Which of these 14 crystals that contain lead reaches a density of states near the Fermi level of 0.399 states/eV per atom, to within 0.020 states/eV per atom? Candidates were calculated one by one, PBE in the unnamed plane-wave code.

Candidates with their known mean atomic mass:

| candidate | structure | mean atomic mass (u) |
|---|---|---|
| HfRuPb2O6 | P4/mmm | 79.00 |
| Sr2NbPbO6 | I4/m | 57.13 |
| NbRuPb2O6 | P4/mmm | 70.44 |
| GePb2C | P-4m2 | 124.76 |
| La4InSnPb4 | P4/m | 161.80 |
| TiRuPb2O6 | Pmm2 | 65.93 |
| Si3Ge2PbC2 | P3m1 | 57.59 |
| SnPb | I-4m2 | 162.95 |
| FeMoPbP | Pm | 97.49 |
| Na2Au2GePb | Cm | 119.96 |
| ZnPb3 | Fm-3m | 171.74 |
| TiNbPb2O6 | P4/mmm | 65.12 |
| Sr2NbPbO6 | P4mm | 57.13 |
| Sc3PbB | Pm-3m | 70.58 |

The choice is guided by earlier results for crystals that contain lead, where a higher mean atomic mass mostly came with a higher density of states near the Fermi level.

1. I started with SnPb. Result: 0.582 states/eV per atom.
2. The result is too high. FeMoPbP, whose mean atomic mass is 97.49 u and so lower, gives 0.535 states/eV per atom.
3. Since the value is too high, a lower mean atomic mass is needed. Sr2NbPbO6 (I4/m), with 57.13 u, gives 0.217 states/eV per atom.
4. From a straight-line estimate the target should lie at a mean atomic mass of about 80.23 u. Next is HfRuPb2O6 (79.00 u), giving 0.302 states/eV per atom.

Result after four runs: no hit. Based on the values so far and the search rule, the crystal being sought should have a mean atomic mass between 79.00 u and 97.49 u, but none of the untried candidates falls in that range. Closest was HfRuPb2O6 at 0.302 states/eV per atom.